An effective electron mass to order: choosing from crystals that contain potassium

Among 11 crystals that contain potassium, I looked for an effective electron mass of 0.041 mₑ to within 0.010 mₑ, calculating one candidate at a time with PBEsol in VASP. Here is the band gap of each candidate, as found in earlier calculations.

| candidate | band gap (eV) |
|---|---|
| K2LiAs (P6_3/mmc) | 0.435 |
| KZnSb (P6_3mc) | 0.296 |
| K2Mg2SbAs (Imma) | 1.226 |
| K3SF (Pm-3m) | 2.438 |
| KCuAgI3 (Pmm2) | 1.523 |
| K4Br3Cl (Pm-3m) | 4.480 |
| KLiTaNbS6 (R3) | 0.549 |
| K2H2SO (Pm) | 3.128 |
| K3LaI6 (Fm-3m) | 3.169 |
| CsRb2KZr2F12 (P3m1) | 6.909 |
| K3NaS2O8 (P-3m1) | 5.480 |

For crystals that contain potassium, earlier results show a clear tendency: a larger band gap mostly comes with a larger effective electron mass. I let this guide the choice.

The first candidate is K4Br3Cl, and its effective electron mass comes out as 0.386 mₑ. That is too high, so next comes a crystal with a smaller band gap: K3LaI6, with 3.169 eV. It gives 0.424 mₑ. Against the rule of thumb, the result for K3LaI6 drifted away from the target. The band gap alone does not decide, and I went on. Since the value is too high, I chose K3SF, with a band gap of 2.438 eV, which is smaller. The result is 0.325 mₑ. A straight line through the last two results puts the target at a band gap of about 0.341 eV. Of the remaining candidates, KZnSb comes nearest (0.296 eV), and it gives 0.044 mₑ. That value is what I was looking for, so the search ends with this crystal.